To find the pressure that gives Ca2GeSnF8 (P4mm) a lattice parameter c of 9.232 Å (within 0.020 Å), we ran a series of r2SCAN+rVV10 calculations in the unnamed code. Keep in mind that the calculations are available at 0, 1, 2, 3 and 4 GPa and at no other settings.

Run 1 is at 0 GPa and yields 9.716 Å. At this point the result is too high. It is known that pressure usually shortens the lattice parameters. Following that, the next run uses 2 GPa, and the value there is 9.425 Å. A straight line through the last two runs reaches the target at about 3.3 GPa. The nearest available setting is 3 GPa, which gives 9.323 Å. Fitting a straight line to the last two runs gives about 3.9 GPa. The nearest available setting, 4 GPa, yields 9.235 Å. That meets the target within the tolerance, which ends the search after four runs.